### Pressure needed for a target lattice parameter a of TiSi2GeO8 (P3m1)

Task: set the pressure so that the lattice parameter a of TiSi2GeO8 (P3m1) is 5.2020 Å, within 0.0100 Å. Method: rSCAN. Program: VASP. The available settings are 0, 5, 10, 15 and 20 GPa. No other setting can be run.

First run at 5 GPa. Result: 5.3341 Å. The value is too high. We know that pressure usually shortens the lattice parameters. So we move to 10 GPa. The result is 5.2636 Å.

A straight line through the last two runs reaches the target at about 14.4 GPa. The nearest available setting is 15 GPa. It gives 5.2001 Å. The target 5.2020 Å is met within the tolerance. The search ends here.

The runs are collected in the table below. The order is that of execution.

\begin{tabular}{lr}
\hline
pressure (GPa) & a (Å) \\
\hline
5 & 5.3341 \\
10 & 5.2636 \\
15 & 5.2001 \\
\hline
\end{tabular}